Selecting one of the crystals that contain arsenic by its density

Our task is to find, among 11 crystals that contain arsenic, a crystal whose density equals 13.27 g/cm³ within 0.20 g/cm³. Calculations with PBEsol in the unnamed code are carried out for one candidate at a time. The table below gives the mean atomic mass of every candidate, which is known beforehand.

| candidate | structure | mean atomic mass (u) |
|---|---|---|
| Ca3As2 | P-3m1 | 54.0 |
| Sr3AsN | Pm-3m | 70.4 |
| Ga2AsN | R3m | 57.1 |
| InAs | I-4m2 | 94.9 |
| TaAs | CsCl type | 127.9 |
| CdGeAs2 | chalcopyrite | 83.7 |
| GaIn7As8 | F-43m | 92.1 |
| AlAs | zinc blende | 51.0 |
| SrPtAs | P6_3/mmc | 119.2 |
| KZr4As3 | R-3m | 78.6 |
| GaAs | Pa-3 | 72.3 |

Among crystals that contain arsenic, a higher mean atomic mass has mostly gone together with a higher density in earlier results. We use this tendency to choose among the candidates. The first candidate is Ca3As2. Its density comes out as 3.32 g/cm³. Too low a value calls for a higher mean atomic mass. The next candidate is TaAs, at 127.9 u, and it yields 13.24 g/cm³. The result matches the target of 13.27 g/cm³ within the tolerance, so this is the crystal we were looking for.